The task is to find, among 13 crystals of four elements, one with an effective hole mass of 0.30 mₑ, to within 0.06 mₑ. Each candidate is calculated separately with r2SCAN in VASP.

Previous calculations provide the minimum direct gap of each candidate. They are listed in the table below.

```
candidate	structure	minimum direct gap (eV)
LiTi2AlO6	Pmm2	3.4
Bi4TeSeO4	Cmmm	1.3
ZrHf2SnO8	I-42m	4.5
Sc2ZrPbO6	R32	2.8
Mg2Cd3Hg3S8	P222	1.3
VCu3Se2S2	Cmm2	1.4
SnPbI2F2	P4mm	2.2
AlGa2SbAs2	Imm2	0.8
Na2SrPbS4	I-42m	2.1
BaTi2SnO7	Imma	1.7
ScGa2BN4	P3m1	2.9
AlGaIn2N4	Cm	1.1
ZrHfSi2O8	Immm	2.2
```

To choose among the candidates, we use what earlier results for crystals of four elements show: a larger minimum direct gap mostly comes with a larger effective hole mass. We begin with Bi4TeSeO4. Its effective hole mass comes out as 0.43 mₑ. Since the result lies above the target, we turn to a crystal with a smaller minimum direct gap. This is AlGaIn2N4, at 1.1 eV, and it gives 0.32 mₑ. This crystal is the one that was looked for, so the search ends here.